Searching crystals that contain gallium for a given mean nearest-neighbour distance

Problem: which of the 12 crystals that contain gallium has a mean nearest-neighbour distance of 2.67 Å, to within 0.03 Å? The mean nearest-neighbour distance is calculated with PET-OMat-S in UPET 0.3.1, one candidate at a time.

Known values of mean atomic mass for the candidates:

| candidate | structure | mean atomic mass (u) |
|---|---|---|
| AlGaInAs3 | Cc | 72.72 |
| AlGaIn3Sb5 | Cm | 105.00 |
| Al2GaAsN2 | Imm2 | 37.77 |
| LuGa2InO6 | P-3m1 | 52.52 |
| LaGa5Fe | P4/mmm | 77.62 |
| Li2GaNi3 | R-3m | 43.28 |
| Ga3Rh | Cu3Au type | 78.02 |
| Ga2In2Sb3As | R3m | 101.16 |
| Al3Ga2In3P8 | Cm | 50.79 |
| GaAu2Sn2Bi | P-4m2 | 151.68 |
| LiGaS2 | Pna2_1 | 35.20 |
| GaInAs2 | Imma | 83.60 |

Earlier results for crystals that contain gallium show that those with a higher mean atomic mass mostly have a larger mean nearest-neighbour distance. This guides the choice.

We begin with AlGaInAs3, which gives 2.51 Å. The result is too low, so a crystal with a higher mean atomic mass comes next: GaInAs2, with a mean atomic mass of 83.60 u. It gives 2.74 Å. From the last two results, a straight line places the target at about 80.29 u in mean atomic mass. We take Ga3Rh (78.02 u) and obtain 2.79 Å. Ga3Rh does not follow the rule of thumb: its result lies further from the target. Other factors besides the mean atomic mass matter, and we continue. Since the value exceeds the target, we choose a lower mean atomic mass: LaGa5Fe (77.62 u), which gives 2.69 Å. This is the crystal we were looking for, so the search ends here.